Among 14 crystals that contain zinc, I looked for one with a minimum direct gap of 1.820 eV (within 0.100 eV), calculating the candidates one after another with PBEsol in Quantum ESPRESSO 7.5.

The table below lists the mean nearest-neighbour distance for each candidate, taken from earlier calculations.

| candidate | structure | mean nearest-neighbour distance (Å) |
|---|---|---|
| MgZnTeSe | R3m | 2.5242 |
| Mg3Zn2CdS6 | P3m1 | 2.3884 |
| ZnCd2S3 | P3m1 | 2.4209 |
| LiZnF3 | cubic perovskite | 2.1478 |
| Mg3ZnSi2O8 | R-3m | 1.7840 |
| Zn3CdSe4 | P3m1 | 2.4600 |
| Zn5Te3Se2 | I-4m2 | 2.5286 |
| ZnCd3S4 | P3m1 | 2.4467 |
| Zn2GeO4 | I-42d | 1.8224 |
| ZnCd3Se4 | P-43m | 2.5237 |
| Na2Zn2O3 | P2_1/c | 2.0500 |
| ZnCd2Se3 | P3m1 | 2.5370 |
| ZnH2 | rutile | 1.8098 |
| MgZnSi2O6 | C2/c | 1.7008 |

Among crystals that contain zinc, earlier results indicate that a larger mean nearest-neighbour distance usually goes with a smaller minimum direct gap. That trend is used to guide the search.

The first candidate is ZnCd3S4, and its minimum direct gap comes out at 1.133 eV. That is too low, so the next candidate should have a mean nearest-neighbour distance that is smaller: Mg3Zn2CdS6, with 2.3884 Å. It gives 1.890 eV. This is the crystal we were looking for, so the search stops here.